Target: lattice parameter c of 14.13 Å for LiAlO2 (R-3m), within 0.01 Å. Setting to vary: pressure. Calculations with PET-MAD-S 1.6 in UPET. The available settings are 0, 1.5, 3 and 4.5 GPa. Nothing in between can be run.

At 4.5 GPa the value is 13.94 Å. So far the value is too low. We know that pressure usually shortens the lattice parameters. That points to 3 GPa, which gives 14.00 Å. A line through the last two points hits the target near -0.2 GPa. Closest option is 0 GPa. Got 14.13 Å. That is within the tolerance. We stop here.